The aim is to find the strain along [100] under uniaxial stress at which the density of KLaTi2O6 (P4/mmm) comes to 5.403 g/cm³, within 0.008 g/cm³, using LDA calculations in GPAW. The accessible settings are limited to -3, -1.5, 0, +1.5 and +3 %, and no intermediate values can be run.

The first run, at 0 %, gives 5.344 g/cm³.

Physically, stretching a crystal usually lowers its density. The value so far being too low, the next run uses −1.5 % and produces 5.386 g/cm³.

The last step went the right way but not far enough, so the next run is at −3 %, further on. It gives 5.427 g/cm³.

None of the available settings gives a result within the tolerance. The target of 5.403 g/cm³ falls between the results of the neighbouring settings −3 % and −1.5 %. −1.5 % is the closer of the two, with 5.386 g/cm³, and a straight line between both results meets the target at about −2.1 %.